ZnO2 (Pa-3): finding the biaxial strain in the (001) plane that gives the wanted band gap

I wanted the biaxial strain in the (001) plane at which ZnO2 (Pa-3) has a band gap of 2.04 eV, to within 0.01 eV. To find it, I ran PBEsol in the unnamed plane-wave code. The only settings available for runs are 0, +1, +2 and +3 %.

The first run, at +1 %, gives 2.16 eV. Too high so far. With only one point the direction is unclear, so the second run is at +2 %, giving 2.10 eV. Drawing a straight line through the last two results puts the target near +3.0 %. So next is +3 %, giving 2.05 eV. The target of 2.04 eV is met within the tolerance, and the search stops.